Using PBE in ABINIT 10.8.3, we look for the biaxial strain in the (001) plane at which AlP (zinc blende) reaches an electronic permittivity of 8.167, allowing 0.004 either way. Runs can only be done at the following settings: 0, +0.75, +1.5 and +2.25 %.

Our first run is at 0 %, with a result of 8.118. With the first run at one end of the range and its value too low, the remaining choices all lie on one side. Running +0.75 % gives 8.137. A linear estimate from the last two runs gives about +1.93 %. The nearest setting we can use is +2.25 %, and it gives 8.202. Drawing a straight line through the last two results puts the target near +1.44 %. We run the closest setting, +1.5 %, and get 8.165. This falls inside the tolerance, so the search is finished.